The question is which of 14 crystals of four elements has a mean nearest-neighbour distance of 2.6314 Å, within 0.0400 Å. The mean nearest-neighbour distance was calculated for one candidate at a time, with PBEsol in VASP 6.6.1.

Each candidate's mean atomic mass, which was available beforehand, is given below.

| candidate | mean atomic mass (u) |
|---|---|
| AlIn4Sb2P3 (Cm) | 82 |
| LiTi2InO6 (R3) | 31 |
| Na4TlBrCl4 (R-3m) | 52 |
| ZnCd3Te2Se2 (Pm) | 102 |
| Fe2SnPbO6 (P4/mmm) | 53 |
| K2PtI3Br (Amm2) | 105 |
| SrTi2PbO6 (P-6m2) | 49 |
| CaLaMn2O6 (Fm-3m) | 38 |
| GeSnSbCl (Amm2) | 87 |
| EuZn2BiP (P3m1) | 105 |
| Y2AlGaO6 (R-3) | 37 |
| ZnIn2SnSb4 (Amm2) | 113 |
| KLaC2O6 (Cm) | 30 |
| Zr4Ti4Ag3Hg (I4mm) | 90 |

As a guide, earlier results for crystals of four elements suggest that a higher mean atomic mass usually goes with a larger mean nearest-neighbour distance, and candidates are chosen on that basis. Starting with ZnIn2SnSb4, the result is 2.7214 Å. The value is too high. Moving to a lower mean atomic mass, the next candidate was EuZn2BiP, with 105 u, and it gave 2.6091 Å. This crystal is accordingly the one that was being looked for, and no further candidates need to be examined.